## Screening crystals that contain iodine for a target minimum direct gap

Which of 10 crystals that contain iodine has a minimum direct gap of 0.5 eV, within 0.1 eV? The minimum direct gap is calculated for one candidate at a time, with rev-vdW-DF2 in VASP 6.6.1.

Earlier calculations give the formation energy of each candidate. The table lists these values.

| candidate | structure | formation energy (eV/atom) |
|---|---|---|
| CdSnI4 | C2/m | -0.835 |
| Na2ICl | Amm2 | -1.643 |
| Li2ICl | Amm2 | -1.631 |
| AsSI | Pnma | -0.379 |
| Ge2SbS2I3 | Cmcm | -0.479 |
| SnPbI4 | R-3m | -0.882 |
| CdPbI4 | P2/m | -0.889 |
| Ag2PbAsI | P3m1 | -0.143 |
| SrPbSbI | R3m | -1.034 |
| PbICl | Pnma | -1.140 |

For crystals that contain iodine, earlier results link the formation energy and the minimum direct gap. A higher formation energy mostly means a smaller minimum direct gap. The choice of candidates follows this rule.

The first candidate is Ge2SbS2I3. Its minimum direct gap comes out at 0.7 eV. Since the value is too high, we move to a higher formation energy. The candidate is AsSI (-0.379 eV/atom), which gives 1.5 eV. Against the rule of thumb, AsSI gives a value further from the target. The formation energy does not tell the whole story. We continue. Since the value is too high, we move to a higher formation energy. The candidate is Ag2PbAsI (-0.143 eV/atom), which gives 0.6 eV. This matches the target of 0.5 eV. The search stops with this crystal.